# Searching zinc-doped crystals for a chosen maximum gap near the Fermi level

We searched 10 zinc-doped crystals for one with a maximum gap near the Fermi level of 4.6 eV, within 0.2 eV, computing the maximum gap near the Fermi level of each candidate in turn with r2SCAN in VASP.

Earlier calculations give the change in volume per atom of each candidate, listed below.

```
candidate   crystal structure                      defect  change in volume (%)
Ag2CO3                 P2_1/m  Zn-doped, cell of 36 atoms                   0.0
ScAlN2                   R-3m  Zn-doped, cell of 32 atoms                   1.2
AlInSbAs                  R3m  Zn-doped, cell of 28 atoms                  −0.4
AlGaAg2Se4                I-4  Zn-doped, cell of 32 atoms                  −0.1
InCuSe2                 I-42d  Zn-doped, cell of 32 atoms                  −1.8
ScAlO3                    R32  Zn-doped, cell of 40 atoms                   1.3
ScAl2GaO6                  R3  Zn-doped, cell of 40 atoms                   1.6
BP                zinc blende  Zn-doped, cell of 54 atoms                   2.2
BN                zinc blende  Zn-doped, cell of 54 atoms                   3.1
CuCSN                  P6_3mc  Zn-doped, cell of 32 atoms                   1.1
```

In earlier results for zinc-doped crystals, the maximum gap near the Fermi level was mostly larger where the change in volume per atom was larger. The search uses this as a guide. Starting with Zn-doped Ag2CO3, we obtain 0.7 eV. The result is under the target, so the next choice was Zn-doped BN, with its larger change in volume per atom of 3.1 %. It gives 4.5 eV. This lies within the tolerance around the target of 4.6 eV, so this crystal is the one sought, found after two runs.